Target: a minimum direct gap of 1.363 eV within 0.100 eV, among 11 crystals that contain nitrogen. Each candidate is calculated in turn with r2SCAN+D3(BJ) in VASP 6.6.1. Earlier calculations provide the formation energy of every candidate, listed below.

\begin{tabular}{lrr}
\hline
candidate & structure & formation energy (eV/atom) \\
\hline
H2C9S2Br2N2 & P-1 & 0.0666 \\
B2AsN & Amm2 & 0.0568 \\
GaB3PN3 & P3m1 & 0.0512 \\
AlB5N6 & P-62m & -1.2374 \\
Al3PN2 & Amm2 & -0.3867 \\
Al4B4PN7 & Pmm2 & -0.7653 \\
InBAsN & Amm2 & -0.1961 \\
MgGeN2 & Pna2\_1 & -0.8213 \\
AlB7N8 & P-6m2 & -1.0050 \\
MgSiN2 & P-6m2 & 0.3464 \\
RbN3 & P4/mmm & -0.2536 \\
\hline
\end{tabular}

Earlier results for crystals that contain nitrogen show that a higher formation energy mostly goes with a smaller minimum direct gap. This guides the choice among the candidates.

1. GaB3PN3 comes first and gives 0.778 eV.
2. Too low. Next is InBAsN, whose formation energy is lower at -0.1961 eV/atom, giving 1.284 eV.

The value falls inside the tolerance, so the search stops with this crystal.